Dependence of the density of In2Se2S (P3m1) on the pressure and choice of a working point

The aim of this experiment is to find the pressure at which In2Se2S (P3m1) has a density of 5.896 g/cm³, with a tolerance of 0.030 g/cm³. The runs use PBE+D3(BJ) in Quantum ESPRESSO. The possible settings for a run are limited to 0, 1.5, 3 and 6 GPa, so the answer has to be found among these values.

Run 1 is made at 0 GPa. It gives 5.689 g/cm³. So far the result is too low. It is known that pressure raises the density. The search therefore continues with 3 GPa, and the calculation returns 6.117 g/cm³. Assuming a straight-line dependence through the last two runs, the target would be met at about 1.5 GPa. At 1.5 GPa, the nearest available setting, the result is 5.906 g/cm³. With this the target of 5.896 g/cm³ is met within the tolerance, and the search is complete.